This search looks for the share of Se replaced by S at which Mg3ZnSe4 (Cm) has a volume per atom of 23.4 Å³, within 0.2 Å³. Each run uses PET-OMAD-S in UPET. Runs are available only at 0, 25, 50, 75 and 100 %.

Run one is at 25 % and gives 24.3 Å³.

This lies above the target. A single run cannot show the trend, so the next run is at 50 %. The result is 23.4 Å³.

This is within the tolerance of the target, so the search stops.